The task is to find the biaxial strain in the (100) plane at which VSi2 (Fddd) has a volume per atom of 12.409 Å³, within 0.020 Å³. The runs use r2SCAN in the unnamed code. The setting must be one of -1.5, -1, -0.5 and 0 %, as no other runs are possible.

The first run, at 0 %, gives 12.504 Å³. Here the value is too high. It is known that stretching a crystal usually gives it more volume, so −1 % is chosen next. The run gives 12.298 Å³.

By a linear estimate from the last two runs, the target lies near −0.46 %. The closest setting available, −0.5 %, gives 12.401 Å³. Here the result meets the target of 12.409 Å³ within the tolerance, and the search is finished.